## Finding a crystal with a target volume per atom among crystals that contain zirconium

The aim was to find, among 12 crystals that contain zirconium, a crystal whose volume per atom is 18.3 Å³ to within 0.4 Å³. Each candidate was calculated separately using PET-MAD-S 1.6 in UPET. The mean atomic mass of each candidate is already known and is listed below.

| candidate | structure | mean atomic mass (u) |
|---|---|---|
| CaZrSi2Ge2 | Imm2 | 55.5 |
| Zr2Si | I4/mcm | 70.2 |
| ZrHfTiRuN4 | Pm | 59.3 |
| ZrHfSe4 | Pc | 97.6 |
| Zr3HfTiN5 | Cm | 57.0 |
| BaSrZr2O6 | Amm2 | 50.3 |
| ZrTiGe | Cmcm | 70.6 |
| ZrNb3N4 | C2/m | 53.2 |
| Zr2SnC | P6_3/mmc | 78.3 |
| Zr3C2 | P6_3/mmc | 59.5 |
| Zr5HfN6 | Cm | 59.9 |
| ZrWO4 | Pc | 56.5 |

As a guide, earlier results for crystals that contain zirconium suggest that a higher mean atomic mass usually goes with a larger volume per atom, and candidates are chosen on that basis.

Starting with ZrNb3N4, the result is 11.2 Å³.

Since the result is below the target, I chose a crystal with a higher mean atomic mass, namely Zr2SnC (78.3 u), which gave 18.2 Å³.

The result agrees with 18.3 Å³, which identifies this crystal as the one sought.